### Target elastic constant C11 of LaS (rock salt): determination of the pressure

The pressure is sought at which LaS (rock salt) has an elastic constant C11 of 232.0 GPa within 4.0 GPa. Each run is a PBEsol calculation in VASP. The choice of setting is restricted to 0, 2, 4 and 6 GPa.

The first run, at 0 GPa, gives 222.1 GPa.

With the first run at an extreme setting giving too low a value, the search can continue on one side only. It continues with 2 GPa, which gives 244.2 GPa. Between the neighbouring settings 0 GPa and 2 GPa, the results pass the target 232.0 GPa without either coming within the tolerance. Setting 0 GPa comes closest, with 222.1 GPa. By linear interpolation the target would be reached at about 0.9 GPa.